One candidate at a time, the band gap is calculated with r2SCAN in GPAW until one of 10 crystals that contain phosphorus gives 1.7 eV within 0.1 eV. Geometries come from an earlier relaxation with PBE.

Known in advance for all candidates: the mean atomic mass.

| candidate | structure | mean atomic mass (u) |
|---|---|---|
| GaIn4As2P3 | Cm | 77.18 |
| CeYZn2Cu2P4 | Pm | 61.08 |
| LiMoP2O8 | P2_1/c | 24.40 |
| Al4In2Sb4AsP | P3m1 | 77.54 |
| Ga2AsP | P3m1 | 61.34 |
| AlP | wurtzite | 28.98 |
| AlIn2BiP2 | P3m1 | 87.92 |
| TaNbAsP | Imm2 | 94.94 |
| Zr2Ge2PCl | P4mm | 65.69 |
| Ga5AsP4 | Imm2 | 54.74 |

Among crystals that contain phosphorus, those with a higher mean atomic mass have mostly had a smaller band gap in earlier results. The choice follows this trend. For AlP, calculated first, the result is 2.3 eV. Since the value is above the target, Ga5AsP4 follows, with its higher mean atomic mass of 54.74 u. It gives 1.7 eV. This crystal is the one sought. Search complete.